We seek the share of Ti replaced by V that brings the density of states near the Fermi level of TiCr2 (cubic Laves) to 0.64 states/eV per atom. The tolerance is 0.03 states/eV per atom. Calculations use r2SCAN in GPAW 26.7.0. Calculations are available only at 0, 37.5, 62.5, 75 and 100 %.

A first run at 100 % yields 1.14 states/eV per atom.

The search began at an end of the available settings. That result exceeds the target. The next candidate is 75 %, on the only side left. It yields 0.96 states/eV per atom.

A straight line through the last two runs reaches the target at about 31 %. The nearest available setting is 37.5 %. It gives 0.66 states/eV per atom.

It matches the target of 0.64 states/eV per atom within the tolerance. No further runs are needed.